Goal of this search: a density of states near the Fermi level of 0.40 states/eV per atom for WMoSi4 (C2/m), with a tolerance of 0.04 states/eV per atom. The setting varied is thickness of a film with (100) faces. Calculations use PBEsol in VASP 6.6.1. For this search, the available settings are 3.9, 7.8, 11.7 and 15.7 Å. Values in between cannot be calculated.

Run one is at 3.9 Å. It yields 1.13 states/eV per atom.
At the end of the range, the first run gave a value that is too high. That leaves settings on one side only. Next is 7.8 Å, which gives 0.56 states/eV per atom.
Closer, but not there. A run further on, at 11.7 Å, gives 0.42 states/eV per atom.
That is close enough to 0.40 states/eV per atom. The search stops after three runs.